## Finding a crystal with a chosen longitudinal speed of sound among crystals of space group Cm

Which of 16 crystals of space group Cm has a longitudinal speed of sound of 5.835 km/s, within 0.100 km/s? I calculate the longitudinal speed of sound candidate by candidate with SevenNet-0 in SevenNet. Known values of the mean nearest-neighbour distance, from earlier calculations, for each candidate:

\begin{tabular}{lr}
\hline
candidate & mean nearest-neighbour distance (Å) \\
\hline
Sn4Te3SeS4 & 2.6950 \\
Zn3In2GeO8 & 1.9764 \\
Ni7PtSiGe7 & 2.3750 \\
CoNi2RuSi8 & 2.3209 \\
ZnCd2HgS4 & 2.4618 \\
MgZn2CdO4 & 2.0247 \\
Al12Sb2AsP9 & 2.3936 \\
YSc3ZrHfO10 & 2.0796 \\
MgZn2CdS4 & 2.4030 \\
AlB5Sb6 & 2.3134 \\
Al3Ga4InN8 & 1.9416 \\
Co4Cu & 2.4597 \\
Y2SiGeO7 & 1.7964 \\
Li3AlGa2S5O & 2.2852 \\
HfGeSn2O8 & 1.9941 \\
ZnCd4HgS6 & 2.5029 \\
\hline
\end{tabular}

Guide for the search: among crystals of space group Cm, earlier results show that a larger mean nearest-neighbour distance mostly comes with a lower longitudinal speed of sound.

1. Run 1: Ni7PtSiGe7, with a longitudinal speed of sound of 4.545 km/s.
2. The last value is too low. I continue with MgZn2CdO4, whose mean nearest-neighbour distance of 2.0247 Å is smaller, and get 5.602 km/s.
3. The linear estimate points to a mean nearest-neighbour distance of about 1.9475 Å. I take Al3Ga4InN8, whose mean nearest-neighbour distance of 1.9416 Å is nearest among the remaining ones, and get 7.625 km/s.
4. Linear estimate from the last two results: the target at a mean nearest-neighbour distance near 2.0151 Å. The closest remaining candidate is HfGeSn2O8, with 1.9941 Å, and it yields 5.808 km/s.

With this crystal the target is met, and I end the search after four runs.